I looked for the strain along [001] under uniaxial stress that brings the minimum direct gap of GeS (Pnma) to 1.51 eV, within 0.01 eV, using G0W0@PBE in VASP 6.6.1 and trying one setting after another. For the structures, I took the ones previously relaxed with rev-vdW-DF2. The settings open to us are -2, -1, 0 and +2 %, and no other values can be run.

I started at -2 % and got 1.49 eV. Since the starting run sat at the extreme end of the range and its result was already too low, the search could only move the other way. I tried -1 % next and got 1.51 eV. Since this lies within the tolerance, the search was complete after two runs.